For Ba3ZrSn2O9 (P4/mmm), the volume per atom depends on the strain along [001] under uniaxial stress. The aim is a volume per atom of 14.30 Å³, within 0.01 Å³. We calculate it with PBEsol in VASP 6.6.1. Runs are possible at -0.5, 0, +0.5 and +1 %, and at no other setting.

The first run, at +0.5 %, gives 14.37 Å³. The current value is too high. We recall that stretching a crystal usually gives it more volume. This points to 0 % as the next setting, and the calculation gives 14.34 Å³. On a linear estimate, the target lies at about -0.67 %. The nearest setting we can use is -0.5 %. There the value is 14.30 Å³. This lies within the tolerance of the target, so the search ends.

The table below lists all runs described above, in the order in which they were made.

```json
[
  {"strain (%)": 0.5, "volume per atom (Å³)": 14.37},
  {"strain (%)": 0, "volume per atom (Å³)": 14.34},
  {"strain (%)": -0.5, "volume per atom (Å³)": 14.30}
]
```